The search covers 10 crystals of space group Pmm2. The goal is a density of 10.46 g/cm³ within 0.30 g/cm³, calculated for each candidate in turn with PBEsol in VASP.

The mean atomic mass is known for all candidates and appears in the following table.

```
candidate   mean atomic mass (u)
CrFePdPt                     102
KScZr2O6                      36
Co2AgSn                       86
ZrHf3Si4                      92
Al2InBP4                      38
MnCoNi5Pd                     64
CoPtAsP                       90
Mn2FePd4Pt                    98
Si2Ge3Pb2C                    88
CoCu2Ag                       73
```

Past results for crystals of space group Pmm2 guide the search. In these crystals a higher mean atomic mass mostly means a higher density.

First you compute Mn2FePd4Pt and get 11.60 g/cm³. Too high, so you choose CoPtAsP, whose mean atomic mass is lower at 90 u. The calculation gives 10.33 g/cm³. The value is close enough to 10.46 g/cm³, so this crystal is the answer.